Identification among crystals that contain zinc of a crystal with a given maximum zone-centre phonon frequency without LO shift

Which of 11 crystals that contain zinc has a maximum zone-centre phonon frequency without LO shift of 323.1 cm⁻¹, to within 7.0 cm⁻¹? Candidates are calculated one after another with PET-OMAD-S in UPET. For all candidates, the mean atomic mass is available in advance, as shown below.

```
candidate            mean atomic mass (u)
ZrZnAg2 (Heusler)                      93
Zn2AgAu (Heusler)                     109
Zn6CdHgS8 (P3m1)                       60
Zr4ZnPt (C2/m)                        104
ZnPd2Bi (Heusler)                     122
Zn2HgTeSe2 (P3m1)                     103
Zn4Te3Se (P-4m2)                       90
Mg2Zn2CdTe5 (I-4m2)                    93
MgZnSe2 (P6_3mc)                       62
ZnO (rock salt)                        41
ZnHgS2 (R3m)                           83
```

The search is guided by earlier results for crystals that contain zinc: in these, a higher mean atomic mass is mostly accompanied by a lower maximum zone-centre phonon frequency without LO shift. The first candidate is Zn4Te3Se, whose maximum zone-centre phonon frequency without LO shift comes out as 208.4 cm⁻¹. This lies below the target. With its lower mean atomic mass of 60 u, Zn6CdHgS8 is calculated next and gives 341.3 cm⁻¹. A linear estimate from the two most recent results places the target near a mean atomic mass of 64 u. The closest remaining candidate is MgZnSe2 (62 u), which yields 325.6 cm⁻¹. This is close enough to the target of 323.1 cm⁻¹, and the search concludes with this crystal after three runs.